### The biaxial strain in the (001) plane at which SiSn2Pb (Pmm2) reaches a chosen in-plane stress

The question is which biaxial strain in the (001) plane gives SiSn2Pb (Pmm2) an in-plane stress of -0.27 GPa, to within 0.05 GPa, and it is answered by MACE-MPA-0 calculations in MACE 0.3.16. Calculations are available only at -1.5, -0.75, +0.75 and +1.5 %, so the answer has to be chosen from among these settings.

A first calculation at -1.5 % yields -0.53 GPa. The result up to now is too low. It is known that more stretching needs more tensile stress, so the setting should be changed in that sense, and we therefore try -0.75 %, obtaining -0.26 GPa. That is close enough to the target, and the search is complete after two runs.